The aim is to find, among 9 films that contain indium, one with a band gap of 0.308 eV (tolerance 0.060 eV). Candidates are calculated one by one using PBEsol in the unnamed plane-wave code.

The table below lists the mean nearest-neighbour distance of each candidate, taken from earlier calculations.

\begin{tabular}{lrrr}
\hline
candidate & crystal structure & film & mean nearest-neighbour distance (Å) \\
\hline
In2O3(010) & Pbcn & 8.3 Å & 2.1044 \\
AlGa3In2N6(10-10) & P31m & 14.8 Å & 1.9360 \\
GaInO3(100) & – & 13 Å, In at the surface & 1.9066 \\
In5As4P(100) & I-4 & 4.8 Å & 2.6037 \\
AlIn2P3(11-20) & P3m1 & 4.1 Å & 2.3944 \\
Mg2InCuS4(100) & I-42m & 8.4 Å & 2.3637 \\
LiInO2(100) & I4\_1/amd & 8.7 Å & 2.1306 \\
Al2In2P3N(11-20) & P3m1 & 5.8 Å & 2.2546 \\
In3Hg2Sn5Bi5(100) & – & 9 Å, Hg at the surface & 3.1122 \\
\hline
\end{tabular}

Earlier results for films that contain indium show that those with a larger mean nearest-neighbour distance mostly have a smaller band gap, and this guided the choice of candidates. The search begins with Al2In2P3N(11-20), whose band gap comes out at 1.079 eV. As the result exceeds the target, the next candidate has a larger mean nearest-neighbour distance. In5As4P(100) (2.6037 Å) yields 0.328 eV. That matches 0.308 eV closely enough, so the search stops after two runs.